I am looking for a crystal among 12 crystals with the wurtzite structure whose lattice parameter c is 6.553 Å, within 0.100 Å. Each candidate is calculated in turn with PBEsol in Quantum ESPRESSO. For all candidates the mean atomic mass is known in advance:

```
candidate  mean atomic mass (u)
VN                         32.5
MgSe                       51.6
LiI                        66.9
ZnS                        48.7
PtGe                      133.9
CdTe                      120.0
ScTe                       86.3
AgBr                       93.9
CdO                        64.2
BiSb                      165.4
AlAs                       51.0
VSe                        65.0
```

Earlier results for crystals with the wurtzite structure show that those with a higher mean atomic mass mostly have a larger lattice parameter c. This guides the choice of the next candidate.

First candidate: AgBr, with a lattice parameter c of 7.039 Å. Above target. The next choice is LiI, with a lower mean atomic mass of 66.9 u, giving 7.265 Å. Against the tendency, LiI moved the value away from the target. Mean atomic mass is clearly not all that counts. I continue. Since the value is too high, a lower mean atomic mass is needed. VN has 32.5 u and gives 5.443 Å. The last two results, on a straight line, call for a mean atomic mass near 53.5 u. MgSe comes closest with 51.6 u and gives 6.777 Å. A straight line through the last two results puts the target at a mean atomic mass of about 48.4 u. Of those left, ZnS comes nearest (48.7 u). It gives 6.202 Å. Since the value is too low, a higher mean atomic mass is needed. AlAs has 51.0 u and gives 6.586 Å. This is the crystal that was looked for, so the search ends here.